Search among films that contain antimony for a given ionisation energy

We seek, among 14 films that contain antimony, one whose ionisation energy is 6.6 eV within 0.1 eV, calculating the ionisation energy of one candidate at a time with LDA in CP2K 2026.2. Earlier calculations give the following values of band gap for the candidates.

| candidate | crystal structure | film | band gap (eV) |
|---|---|---|---|
| GaInSb2(11-20) | P3m1 | 8.9 Å | 0.92 |
| GaInSbP(11-20) | P3m1 | 4.2 Å | 1.33 |
| GaInSbN(11-20) | R3m | 3.9 Å | 1.48 |
| Al2InSbAs2(100) | Imm2 | 10.5 Å | 0.55 |
| AlBSb2(11-20) | R3m | 8.1 Å | 0.42 |
| NaMgSb(001) | P4/nmm | 7.6 Å | 1.21 |
| Si15Sb2N18(0001) | – | 7 Å, Sb at the surface | 1.40 |
| BSbO4(100) | I-4 | 7.2 Å | 2.60 |
| Zn7Al7Sb2P5S7(11-20) | – | 13 Å, Sb at the surface | 1.53 |
| NaSbO2(001) | C2/c | 8.7 Å | 1.61 |
| In3SbAsP(100) | Imm2 | 8.6 Å | 0.61 |
| AlIn2SbP2(010) | Imm2 | 4.3 Å | 0.92 |
| AlGaSbP(11-20) | R3m | 4.1 Å | 1.66 |
| GaSb(110) | zinc blende | 8.6 Å | 0.51 |

Earlier results for films that contain antimony show that those with a larger band gap mostly have a higher ionisation energy. This guides the choice among the candidates.

First candidate: GaInSbN(11-20), with an ionisation energy of 5.3 eV. Since the last result is too low, the next candidate has a larger band gap: BSbO4(100), at 2.60 eV, giving 6.6 eV. BSbO4(100) meets the target with 6.6 eV, after two runs.